Dependence of the density of TaVN2 (P-6m2) on the biaxial strain in the (0001) plane

This section describes how I searched for the biaxial strain in the (0001) plane at which the density of TaVN2 (P-6m2) equals 10.6 g/cm³ within 0.1 g/cm³, with calculations at the r2SCAN level in VASP. Only -2, -1, 0, +1 and +2 % can be used as settings.

I started at 0 %, which gives 11.0 g/cm³. The value so far is too high. Since stretching a crystal usually lowers its density, I moved to +2 %, which gave 10.7 g/cm³. That is close enough to the target of 10.6 g/cm³, and no further runs were needed.